At which biaxial strain in the (001) plane does the volume per atom of Al2AsP (P-4m2) reach 21.61 Å³, within 0.03 Å³? We answer this with GFN1-xTB calculations in tblite. We can run the calculation only at -1, 0, +1 and +2 %.

At 0 %, the starting point, the calculation yields 21.45 Å³.

The value so far is too low. Since stretching a crystal usually gives it more volume, the next run moves to +1 %, which gives 21.63 Å³. This lies within the tolerance, and the search ends after two runs.